**Looking through crystals that contain magnesium for a set value of band gap**

Among 10 crystals that contain magnesium, we look for one with a band gap of 3.7 eV, to within 0.1 eV. Each candidate is calculated in turn, with RPBE in VASP. The geometries come from an earlier relaxation with PBE.

Here are the candidates with their known mean atomic mass:

| candidate | structure | mean atomic mass (u) |
|---|---|---|
| Mg2TiSiO6 | R3 | 22.06 |
| MgTiTlAg | F-43m | 96.11 |
| Mg3ZnO4 | Cmmm | 25.29 |
| Mg2SiO4 | I4/mmm | 20.10 |
| SrMgO2 | Pnma | 35.98 |
| MgZnGe2O4 | Cmmm | 37.37 |
| Sr3MgNb2O9 | P-3m1 | 41.13 |
| MgCuAs | P4/nmm | 54.26 |
| MgMnGe | P4/nmm | 50.62 |
| MgZnSeS | P3m1 | 50.18 |

Earlier results give a guide for crystals that contain magnesium: when the mean atomic mass is higher, the band gap is mostly smaller. Starting with MgMnGe, we get 0.0 eV. That is too low, so next we take a crystal with a lower mean atomic mass: Mg2TiSiO6, whose mean atomic mass is 22.06 u. It gives 3.4 eV. Too low, so we move to a lower mean atomic mass and try Mg2SiO4 (20.10 u), which gives 3.7 eV. That matches 3.7 eV within the tolerance, so this crystal is our answer.